We set out to find which of 10 crystals of space group P-4m2 has a minimum direct gap of 4.256 eV, within 0.100 eV, calculating the minimum direct gap with HSE06@PBE in GPAW for one candidate at a time. Before these calculations, the crystal structures had been relaxed with PBEsol.

Below, each candidate appears with its mean atomic mass, which was available from the outset.

```
candidate	mean atomic mass (u)
Cs2Pb2I3Cl3	117
Li12WMoN8	22
Tl2Ge2Br3Cl3	90
Cs2Sn2Br3Cl3	85
Zn4TeSeS2	67
Zr3HfO8	48
ZrSnC2	58
MgZnSe2	62
YAlN2	36
Al2Ga2SbAs3	67
```

The selection was guided by the trend seen earlier for crystals of space group P-4m2, in which a higher mean atomic mass mostly comes with a smaller minimum direct gap. We began with YAlN2 and obtained a minimum direct gap of 3.649 eV. That was lower than wanted, so the search continued with Li12WMoN8, which has a lower mean atomic mass at 22 u. Its result was 4.239 eV. This is the crystal that was sought, so the search ended here after two runs.